# The biaxial strain in the (001) plane at which BaLaPbPO6 (F-43m) reaches a given minimum direct gap

Search for the biaxial strain in the (001) plane that brings the minimum direct gap of BaLaPbPO6 (F-43m) to 2.67 eV, within 0.01 eV. The values are calculated with AM05 in SIESTA. Before these calculations, the structures were relaxed with PBEsol. Runs can be made only at 0, +1, +2 and +3 %. Settings in between cannot be run.

Start at 0 %. Result: 2.85 eV. A value that is too high at an end setting leaves one direction open. The search takes that direction. +2 % gives 2.72 eV. A straight line through the last two runs reaches the target at about +2.8 %. The nearest available setting is +3 %. It gives 2.67 eV. The tolerance is met. The search stops here.